This search looks for the biaxial strain in the (001) plane that gives HfCoIr2Si4 (Pm) a density of 10.86 g/cm³. The tolerance is 0.03 g/cm³. Each run uses PBEsol in VASP. The search is limited to -3, -1.5, 0, +1.5 and +3 %. Runs cannot be made at any other setting.

A first calculation at 0 % gives 10.72 g/cm³. So far the result is too low. Since stretching a crystal usually lowers its density, the search moves to −3 %. That run gives 11.02 g/cm³. A straight line through the last two runs reaches the target at about −1.4 %. The nearest available setting is −1.5 %. It gives 10.87 g/cm³. This is within the tolerance. The search ends.

All runs are collected below. The order is the order of calculation.

```
strain (%)  density (g/cm³)
0                     10.72
−3                    11.02
−1.5                  10.87
```